### Determination of the pressure required for a target lattice parameter a in ReMoSe4 (P-6m2)

The aim was to identify the pressure at which ReMoSe4 (P-6m2) has a lattice parameter a of 3.27 Å, within 0.01 Å. To this end, rev-vdW-DF2 calculations were carried out with VASP 6.6.1. Only the settings 0, 1.5, 3 and 6 GPa could be sampled in the calculations.

At 3 GPa, a value of 3.25 Å was obtained.

The value obtained so far was too low. Since pressure usually shortens the lattice parameters, the search moved to 1.5 GPa, which gave 3.27 Å.

This is within the tolerance, and the search was therefore ended.